Calculations with VASP at the PBEsol level are used to find the pressure at which Li2AuSn (F-43m) has a lattice parameter a of 6.4412 Å ± 0.0200 Å. No runs are provided outside the set 0, 4, 8 and 16 GPa.

A first calculation at 16 GPa gives 6.0987 Å. Value so far: too low. Physically, pressure usually shortens the lattice parameters. The search therefore moves to 4 GPa, with the result 6.3235 Å. A linear estimate based on the last two runs gives −2.3 GPa. The closest available setting is 0 GPa. It yields 6.4366 Å. The result matches 6.4412 Å within the tolerance. The search ends after three runs.